## The band gap of ScBiTeO2 (I4mm) as a function of the biaxial strain in the (110) plane

Using VASP with r2SCAN0, we search for the biaxial strain in the (110) plane at which the band gap of ScBiTeO2 (I4mm) equals 2.20 eV to within 0.01 eV. All structures had first been relaxed with PBEsol, and the calculations were then done on those structures. For this question, results are available only for -3, -2, -1 and 0 %.

A first run at 0 % gives a value of 2.05 eV.

Since the first run sat at an extreme setting and gave too low a value, only one direction is left to search. The next run used −1 %. It gave 2.13 eV.

By a linear estimate through the last two runs, the target lies near −1.9 %. The run at −2 %, the nearest available setting, gives 2.21 eV.

Since this falls within the tolerance, the search ends after three runs.

The following table gathers every run discussed so far, listed in the order in which they were performed.

| strain (%) | band gap (eV) |
|---|---|
| 0 | 2.05 |
| −1 | 2.13 |
| −2 | 2.21 |